# On the biaxial strain in its plane required for a prescribed band gap of Sn2CO2 (single layer)

For Sn2CO2 (single layer), the biaxial strain in its plane is sought at which the band gap comes to 0.89 eV, with a tolerance of 0.01 eV. The runs are PBEsol calculations performed in VASP. Calculations can be carried out only at 0, +1.5, +3 and +6 %.

At +1.5 %, the first calculation yields 0.95 eV. The value exceeds the target. Since one run does not indicate the direction of change, a second calculation is made at +6 %. It gives 0.76 eV. From a linear estimate based on the last two runs, the target lies at about +2.9 %. The next run is therefore made at +3 %, the nearest available setting, and gives 0.89 eV. The target, 0.89 eV, is thus reached within the tolerance after three runs.